The volume per atom of Sn (diamond) should reach 33.77 Å³, within 0.05 Å³. The uniaxial strain along z needed for this is found by LDA calculations in the unnamed code. Results can be obtained for -2, -0.5, 0 and +1 %, but not for intermediate or other settings.

We start at 0 % and obtain 33.93 Å³. The current value is too high, and stretching a crystal usually gives it more volume. The search therefore moves to -2 %, which yields 33.25 Å³. A straight line through the last two runs reaches the target at about -0.47 %. The nearest available setting, -0.5 %, gives 33.76 Å³. The result is within tolerance, which ends the search after three runs.